# The biaxial strain in the (0001) plane at which Cd6Te2SeS3 (P3m1) attains a prescribed volume per atom

This search seeks the biaxial strain in the (0001) plane for which the volume per atom of Cd6Te2SeS3 (P3m1) equals 31.227 Å³ within 0.100 Å³. All runs are PBE calculations in VASP 6.6.1. Only the settings 0, +1.5, +3 and +4.5 % are available for calculation.

Starting at +3 %, the result is 30.954 Å³.

The last result was too low. The relevant physical fact is that stretching a crystal usually gives it more volume. Accordingly, +4.5 % was chosen next. This run gave 31.448 Å³. The search ends without a setting that meets the tolerance. The two neighbouring settings +3 % and +4.5 % bracket the target of 31.227 Å³. Their results both lie outside the tolerance. The closest result is 31.448 Å³, obtained with +4.5 %. Interpolating linearly between them gives about +3.8 %.